The question here is at which share of V replaced by Nb the density of states near the Fermi level of V (bcc) reaches 1.573 states/eV per atom, within 0.006 states/eV per atom, and we answer it with PBEsol calculations in VASP 6.6.1. We're limited here, because the only settings available for a run are 0, 25, 50, 75 and 100 %.

We start at 100 %, which gives 1.341 states/eV per atom. An extreme setting was tried first, and its value is too low. The search therefore moves to the remaining side, starting with 50 %, which yields 1.544 states/eV per atom. The last step helped but fell short, so the next run is at 25 %, further along. It gives 1.558 states/eV per atom. The step was in the right direction but too small. At 0 %, further on, we get 1.573 states/eV per atom. This lands close enough to 1.573 states/eV per atom, so we are done after four runs.